The aim is to find the pressure at which the Fermi velocity of Lu2TlAg (Heusler) reaches 2.985 ×10⁵ m/s, to within 0.010 ×10⁵ m/s. Calculations with PBEsol in VASP 6.6.1 are used for this. The choice of setting is confined to 0, 1.5, 3, 4.5 and 6 GPa.

The first run, at 3 GPa, gives 2.825 ×10⁵ m/s.

This is too low, and one run does not show which way to move, so a second run is made at 0 GPa. It gives 2.987 ×10⁵ m/s.

That meets the target of 2.985 ×10⁵ m/s within the tolerance, and the search stops after two runs.